In this part we want to find the pressure at which the lattice parameter c of Na2AlBC2 (P-6m2) reaches 8.53 Å, within 0.02 Å. To answer this we ran calculations with PBEsol in VASP. The runs were limited to 0, 2, 4 and 6 GPa, so no other settings were available to us.

We started at 0 GPa and got 8.67 Å. So far the value is too high. We know that pressure usually shortens the lattice parameters, so the next step was 4 GPa, which gave 8.39 Å. A straight line through the last two runs reaches the target at about 2.0 GPa. The nearest setting we can use is 2 GPa, and it gives 8.53 Å. So the answer is 2 GPa, where the value is 8.53 Å. Getting there took three runs.